The task is to find the share of S replaced by Te that brings the volume per atom of BaS (rock salt) to 32.18 Å³, within 0.50 Å³, using PET-OMAD-S in UPET. The runs available to us cover 0, 25, 50, 75 and 100 %, and nothing in between.

At 25 %, the first calculation comes out at 34.73 Å³. That's too high, and from one run we can't tell which way to move, so the next run is at 0 %. It gives 31.94 Å³. Here the result is inside the tolerance, and the search is done after two runs.